### Finding the strain along [001] under uniaxial stress that gives Ga5InN6 (Cm) a prescribed minimum direct gap

The question to be answered is at which strain along [001] under uniaxial stress the minimum direct gap of Ga5InN6 (Cm) reaches 1.22 eV, within 0.01 eV. It is answered by calculations with WC in GPAW 26.7.0. Before the values were computed, the structures were relaxed with r2SCAN. Calculations can be carried out at the following settings only: 0, +1, +2 and +3 %.

A first run is made at +1 %, and a value of 1.14 eV is obtained. A value below the target is obtained, and a second point is needed to see the trend. At 0 %, the result is 1.21 eV. This value is accepted, as it lies within the tolerance of the target.